# Selecting one of the crystals that contain aluminium by its effective hole mass

In this exercise, the effective hole mass of 11 crystals that contain aluminium is calculated candidate by candidate with PBE in SIESTA 5.4.2, until one is found at 0.24 mₑ within 0.03 mₑ. Before these calculations, the structures were relaxed with a different method, PBEsol. For each candidate, the band gap has already been calculated. The table gives these values.

| candidate | band gap (eV) |
|---|---|
| Al5B3N8 (Cm) | 4.267 |
| Sc2Al2InN5 (C2/m) | 1.757 |
| Al4SbAs3 (R3m) | 0.741 |
| BaHfAl2O6 (I-42m) | 3.473 |
| Al3In3SbAs3P2 (P31m) | 0.901 |
| AlGa5N6 (Cm) | 2.365 |
| Sc4AlInN6 (C2/m) | 0.921 |
| Al5GaSbAs5 (Pm) | 0.918 |
| Zn3Al2O6 (R3m) | 1.856 |
| AlGa2As2P (Cm) | 1.489 |
| Al5Ga2As7 (C2) | 1.558 |

Since earlier results for crystals that contain aluminium show that a larger band gap mostly accompanies a larger effective hole mass, we let the band gap guide the choice. The first candidate is Sc4AlInN6. Its effective hole mass comes out as 0.50 mₑ. The result exceeds the target. We therefore turn to Al4SbAs3, whose band gap is smaller at 0.741 eV, and obtain 0.26 mₑ. The result matches the target of 0.24 mₑ within the tolerance, so this is the crystal we were looking for.